Pressure needed for the target phonon-limited electron mobility at 300 K of LiZnP (half-Heusler)

At which pressure does the phonon-limited electron mobility at 300 K of LiZnP (half-Heusler) come to 275 cm²/(V s), within 10 cm²/(V s)? We answer this with r2SCAN calculations in VASP. For the mobility, the bands were fitted to HSE06 in VASP, and the electron–phonon couplings come from a GGA in Quantum ESPRESSO. At present, runs can be done only at 0, 3, 6, 9 and 12 GPa.

The first run, at 0 GPa, gives 239 cm²/(V s). Since the first run, at an extreme setting, came out too low, settings on only one side are left. Next: 6 GPa, giving 332 cm²/(V s).

The last two runs, joined by a straight line, point to about 2.3 GPa. The nearest setting available is 3 GPa, which gives 273 cm²/(V s). The target, 275 cm²/(V s), is met within tolerance. Search complete.